## Determination of the biaxial strain in the (001) plane at which VAsO5 (P-1) attains a target minimum direct gap

The aim is to find the biaxial strain in the (001) plane at which the minimum direct gap of VAsO5 (P-1) equals 1.33 eV to within 0.01 eV. Calculations were performed with PBE+D3(BJ) in GPAW. Within this data set, the setting takes the values 0, +1, +2 and +3 % only.

The initial calculation at 0 % yields 1.41 eV. A value that is too high at the very end of the range leaves only the settings on one side to be tried, and the search accordingly moved to +1 %, where the result was 1.37 eV. Drawing a straight line through the last two points places the target at about +2.0 %. The run at +2 %, the nearest available setting, gives 1.33 eV. The result at +2 %, 1.33 eV, lies within the tolerance, so the search ends after three runs.